## Finding the pressure that gives Ba2SnO4 (I4/mmm) the wanted volume per atom

So, for Ba2SnO4 (I4/mmm), we're looking for the pressure where the volume per atom comes out at 16.521 Å³, within 0.030 Å³. Each run is a PBEsol calculation in CP2K 2026.2. Before guessing, remember that the setting can only be 0, 1.5, 3 and 4.5 GPa, because those are the runs we are able to do.

Starting with 0 GPa, the result is 16.976 Å³.

Here is the reasoning. The value is too high, and pressure lowers the volume per atom. Following that, we pick 3 GPa and get 16.502 Å³.

That is within the tolerance, so we stop.